## A search over the pressure for a target lattice parameter c of Au4SnSb (R3)

This search targets a lattice parameter c of 13.812 Å (within 0.020 Å) for Au4SnSb (R3) by varying the pressure. All runs use PBE in VASP 6.6.1. Calculations were feasible at 0, 2, 4, 6 and 8 GPa and at no other setting.

A first calculation at 6 GPa results in 13.714 Å. At this point my result was too low. It is known that pressure usually shortens the lattice parameters, so the next setting I chose was 2 GPa, and it yielded 13.913 Å. Drawing a straight line through the two most recent results, I place the target at about 4.0 GPa. The calculation at 4 GPa, the closest setting available, yields 13.807 Å. This matches the target of 13.812 Å within the tolerance, so I stopped the search after three runs.